## Selection from crystals that contain tellurium by mean nearest-neighbour distance

Which of 11 crystals that contain tellurium has a mean nearest-neighbour distance of 2.2655 Å, within 0.0200 Å, is examined here with PBEsol in VASP 6.6.1, the mean nearest-neighbour distance being calculated for one candidate at a time.

The mean atomic mass is already known for each candidate and is listed in the following table.

\begin{tabular}{lr}
\hline
candidate & mean atomic mass (u) \\
\hline
CdSn2Pb3Te3Se3 (Amm2) & 133 \\
ZnAg2SnTe4 (I-4) & 114 \\
Bi4P4TeS5 (P2/m) & 89 \\
LuTe (NiAs type) & 151 \\
Pb2TeSe (P4mm) & 155 \\
MnCdTe2 (P-3m1) & 106 \\
CdCu2SiTe4 (I-42m) & 97 \\
Be4Te3S (P-43m) & 56 \\
NaScTe2 (I4/mcm) & 81 \\
CdHgTeS (P4/mmm) & 118 \\
Pb4TeSeS2 (P2/m) & 137 \\
\hline
\end{tabular}

The choice of candidates was guided by earlier results for crystals that contain tellurium, according to which those with a higher mean atomic mass mostly show a larger mean nearest-neighbour distance.

A value of 2.9964 Å is found for the first candidate, LuTe.

This result is too high, so a crystal with a lower mean atomic mass is taken next: Be4Te3S, with a mean atomic mass of 56 u. It gives 2.2631 Å.

This crystal is therefore the one that was sought, and the search was concluded after two runs.